## Searching among films that contain ruthenium for a given density of states near the Fermi level

Among 15 films that contain ruthenium, which one has a density of states near the Fermi level equal to 0.659 states/eV per atom, to within 0.040 states/eV per atom? We answer this by calculating the density of states near the Fermi level of candidates in turn, using r2SCAN in the unnamed code.

The table below gives the mean nearest-neighbour distance of each candidate, taken from earlier calculations.

```
candidate,crystal structure,film,mean nearest-neighbour distance (Å)
Rh2Ru5(100),C2/m,13.2 Å,2.5951
Al5CoRu4(110),P4/mmm,6.3 Å,2.5318
Al2CuRu(110),P4/mmm,6.4 Å,2.5525
RuWO4(100),Cmmm,13.6 Å,1.9113
Al5Cu3Ru2(100),C2/m,6.1 Å,2.4611
Zn3Ru(100),I4/mmm,9.3 Å,2.5635
IrRuSi2(110),P4/mmm,19.0 Å,2.4788
LuRuB4(010),Pbam,11.4 Å,1.9456
Ta5RuW4(110),P4/mmm,4.5 Å,2.6206
CaRuO3(100),Pnma,11.1 Å,2.0160
RuW2Mo(001),–,"9 Å, Ru at the surface",2.6119
Al5Ni2PtRu2(110),P4/mmm,6.4 Å,2.4856
Ti5Ru4W(101),P4/mmm,9.0 Å,2.5484
LaRu2As2(100),I4/mmm,6.3 Å,2.5517
TiRuO4(010),Cmmm,9.9 Å,1.9102
```

In earlier results for films that contain ruthenium, those with a larger mean nearest-neighbour distance have mostly had a higher density of states near the Fermi level, so we choose candidates with this in mind.

Starting with Rh2Ru5(100), the calculation gives 1.159 states/eV per atom. The result is above the target. The next candidate should have a smaller mean nearest-neighbour distance, and CaRuO3(100), at 2.0160 Å, gives 0.199 states/eV per atom. Since the value is too low, we choose Al5Cu3Ru2(100), with a larger mean nearest-neighbour distance of 2.4611 Å, and obtain 0.449 states/eV per atom. Too low, so a larger mean nearest-neighbour distance is wanted. We take Zn3Ru(100) (2.5635 Å), which yields 0.658 states/eV per atom. This crystal is therefore the one we wanted, found after four runs.